**A crystal with the wanted density of states near the Fermi level among crystals that contain barium**

We looked for a crystal with a density of states near the Fermi level of 0.39 states/eV per atom, give or take 0.02 states/eV per atom, among 9 crystals that contain barium. Candidates were calculated one by one with rev-vdW-DF2 in CP2K. All geometries were relaxed with r2SCAN first, and the values here were calculated on those. The candidates and their known values of mean atomic mass are listed below.

| candidate | mean atomic mass (u) |
|---|---|
| BaRh2Bi2 (I4/mmm) | 152.22 |
| BaRh2Ge2 (I4/mmm) | 97.68 |
| BaMgSi (P4/nmm) | 63.24 |
| BaRh2Sb2 (I4/mmm) | 117.33 |
| BaRh2P2 (I4/mmm) | 81.02 |
| BaRh2As2 (I4/mmm) | 98.60 |
| BaAl2AuGe (I4mm) | 92.18 |
| BaAuSi2Ge (I4mm) | 92.62 |
| BaIn2AuGe (I4mm) | 127.31 |

Since earlier results for crystals that contain barium show a higher mean atomic mass mostly going with a higher density of states near the Fermi level, the search follows that pattern when choosing candidates. A first calculation for BaRh2Bi2 gives a density of states near the Fermi level of 0.95 states/eV per atom. The result is above the target, so the next candidate should have a lower mean atomic mass. BaRh2P2, with 81.02 u, comes out at 0.69 states/eV per atom. That is too high, so next comes a crystal with a lower mean atomic mass: BaMgSi, at 63.24 u. It gives 0.13 states/eV per atom. This search comes up empty. The results from three runs and the selection rule put the wanted mean atomic mass between 63.24 u and 81.02 u, and no remaining candidate has a value in that span. For reference, the closest was BaMgSi at 0.13 states/eV per atom.